The aim is to find, among 13 crystals that contain tellurium, a crystal whose band gap is 3.411 eV within 0.100 eV. We use HSE06+D3(BJ) in VASP and calculate one candidate at a time. We took the structures as relaxed with PBEsol and did not relax them again. For guidance, the table below gives the known mean atomic mass of each candidate.

```
candidate,mean atomic mass (u)
Mg2TeS (P3m1),52.07
Zn3CdTe4 (P-43m),102.37
CuBiTe2 (Pnma),131.93
Al2Ga2CdHgTe8 (C2),109.09
La2TeSO (I-4m2),90.70
CdHg2Te3 (Imm2),149.40
Mg3TeSe2 (Cmc2_1),59.74
CaCu2SiTe4 (I-42m),88.21
MgCdHg3Te5 (Imm2),137.65
ZnCu2SiTe4 (I-42m),91.37
Zn4Te3Se (P3m1),90.41
AgSbTe2 (R-3m),121.21
Sr4TeS3 (Pm-3m),71.78
```

Earlier work on crystals that contain tellurium shows that their band gaps mostly fall as their mean atomic masses grow, so the mean atomic mass of a candidate is a fair guide to its band gap.

We start with Al2Ga2CdHgTe8, which gives 1.945 eV. We need a higher value, so we choose Sr4TeS3 with its lower mean atomic mass of 71.78 u. It gives 3.013 eV. A straight line through the last two results puts the target at a mean atomic mass of about 57.88 u. Of the crystals left, Mg3TeSe2 comes nearest, at 59.74 u, and gives 3.397 eV. This is the crystal we were after, which ends the search after three runs.